For Zr2HfTiO8 (P-42m), the aim is a mean nearest-neighbour distance of 2.0092 Å, within 0.0007 Å. The strain along [001] under uniaxial stress is varied, and each setting is calculated with PBE in CP2K 2026.2. Calculations are available only at -1.5, 0, +1.5 and +3 %.

A first run at 0 % gives 1.9948 Å. So far the value is too low. The relevant fact is that stretching a crystal usually moves its atoms apart. Accordingly, +1.5 % is tried next. Its result is 2.0076 Å. The last step went the right way but not far enough. The next run is at +3 %, further on. It gives 2.0093 Å. This meets the target of 2.0092 Å within the tolerance. Three runs were needed in total.